### Biaxial strain in the (001) plane as a means of adjusting the mean nearest-neighbour distance of Mg3Hg3Se5S (Cm)

The aim was to find the biaxial strain in the (001) plane that brings the mean nearest-neighbour distance of Mg3Hg3Se5S (Cm) to 2.586 Å, within 0.001 Å. The calculations used PBE in VASP 6.6.1. The accessible settings are restricted to 0, +0.5, +1 and +1.5 %.

The initial run at 0 % resulted in 2.579 Å.
So far the result is too low. It is known that stretching a crystal usually moves its atoms apart. The search therefore moves to +0.5 %. There the value is 2.583 Å.
A linear estimate from the last two runs places the target near +0.87 %. We used the nearest available setting, +1 %, and obtained 2.586 Å.
This lies within the tolerance of the target value. No further runs are needed.